This entry tracks a search for the strain along [100] under uniaxial stress that brings the density of Ta2Nb3C5 (Immm) to 10.594 g/cm³, within 0.008 g/cm³, using PBEsol calculations in VASP 6.6.1. Bear in mind that we can only look at -1.5, -0.75, 0, +0.75 and +1.5 %, since those are the settings for which runs can be done here.

The search begins at +1.5 %, which gives 10.507 g/cm³. The value so far is too low. Since stretching a crystal usually lowers its density, the next setting to try is +0.75 %, which gives 10.547 g/cm³.

From the last two runs, a linear estimate places the target at about -0.13 %. At 0 %, the closest available setting, the result is 10.590 g/cm³. That meets the target within the tolerance, which ends the search after three runs.